The aim is to find the biaxial strain in the (001) plane at which the volume per atom of TiWC (Pna2_1) reaches 12.76 Å³, within 0.02 Å³. This is determined by a series of MACE-MPA-0 calculations in MACE. Within this study, a crystal can be evaluated at -0.75, 0, +0.75 and +1.5 % only.

Starting at 0 %, one obtains 12.66 Å³. So far the value is too low. It is known that stretching a crystal usually gives it more volume. The search therefore moves to +1.5 %, and the result is 12.87 Å³. According to a linear estimate based on the last two runs, the target should be met at about +0.71 %. At +0.75 %, the nearest setting that can be used, the result is 12.77 Å³. The target of 12.76 Å³ is thereby met within the tolerance, and the search stops here.